### Finding the biaxial strain in the (0001) plane that gives YCo5 (P6/mmm) a chosen density

Using PET-OMat-S in UPET 0.3.1, we look for the biaxial strain in the (0001) plane that gives YCo5 (P6/mmm) a density of 7.65 g/cm³, within 0.01 g/cm³. We are restricted to the settings 0, +0.75, +1.5 and +2.25 %, since these are the only ones for which calculations can be run.

A first calculation at 0 % yields 7.75 g/cm³. It helps here to recall that stretching a crystal usually lowers its density. The value obtained so far is too high, so the next run uses +0.75 %, on the side this indicates, and yields 7.67 g/cm³. We moved the right way, though not far enough, and so continue to +1.5 %, which yields 7.61 g/cm³. Between the results for +0.75 % and +1.5 %, which are neighbours among the available settings, lies the target of 7.65 g/cm³. Neither result falls within the tolerance, so no setting satisfies the search. The nearer is +0.75 %, giving 7.67 g/cm³, and a straight line between the two results would reach the target at about +1.00 %.